The task is to find the biaxial strain in the (001) plane at which Al2SbAs (P-4m2) has a volume per atom of 26.62 Å³, within 0.05 Å³. The runs use r2SCAN in VASP. The setting must be one of -2, -1, 0, +1 and +2 %, as no other runs are possible.

Starting at 0 %, the result is 26.08 Å³. So far the result is too low, and stretching a crystal usually gives it more volume. This points to +2 % as the next setting. It gives 26.61 Å³. This is within the tolerance, so the search ends here.